### Finding the pressure at which KBr (CsCl type) reaches the wanted static permittivity

This report tracks a search for the pressure that brings the static permittivity of KBr (CsCl type) to 6.8 within 0.2, using PBEsol in ABINIT. Runs are possible only at 0, 2, 4 and 8 GPa.

The first result, at 0 GPa, is 8.6. Since the first run, at an extreme setting, came out too high, settings on only one side are left. Next: 2 GPa, giving 6.7. The result meets the target of 6.8 within tolerance, and the search is complete. Interpolated between runs, exactly 6.8 corresponds to about 1.89 GPa.